Adjusting biaxial strain in the (0001) plane to reach a target mean nearest-neighbour distance for LaNi5 (P6/mmm)

At which biaxial strain in the (0001) plane does the mean nearest-neighbour distance of LaNi5 (P6/mmm) reach 2.4917 Å, within 0.0005 Å? I answer this with PBEsol calculations in Quantum ESPRESSO. The available settings are -1.6, -0.8, 0, +0.8 and +1.6 %. I cannot run the calculation at any other value.

Starting at 0 %, I get 2.4900 Å. The value so far is too low. Since stretching a crystal usually moves its atoms apart, I moved to +0.8 %, which gave 2.4916 Å. This result is close enough to the target of 2.4917 Å, and I end the search after two runs.